### Value of share of Ba replaced by Sr giving a required lattice parameter a for BaS (rock salt)

Sought: the share of Ba replaced by Sr at which BaS (rock salt) has a lattice parameter a of 6.081 Å, within 0.020 Å. Calculated with PBEsol in VASP 6.6.1. The available settings are limited to 0, 25, 75 and 100 %.

The first run, at 0 %, gives 6.331 Å.

Because the first run, at the end of the range, already came out too high, the search moves to the remaining side and continues with 75 %: 6.081 Å.

The result is within the tolerance, and the search stops.